The question is at which pressure the lattice parameter a of CaOsSeO2 (P4/mmm) reaches 3.8444 Å, to within 0.0030 Å. We answer it by calculation with MACE-MPA-0 in MACE. It is worth stating the constraint explicitly: the only settings available for runs are 0, 3, 6, 9 and 12 GPa.

The first run, at 0 GPa, gives 3.9090 Å.
The value so far is too high. Since pressure usually shortens the lattice parameters, the next setting should lie on the side this indicates, and so we take 3 GPa, which gives 3.8997 Å.
We are closer, though not yet there. Continuing to 6 GPa, we find 3.8804 Å.
A linear estimate from the last two runs puts the target at roughly 11.6 GPa. The nearest setting is 12 GPa, which gives 3.8430 Å.
With this the target of 3.8444 Å is reached within the tolerance, and the search ends after four runs.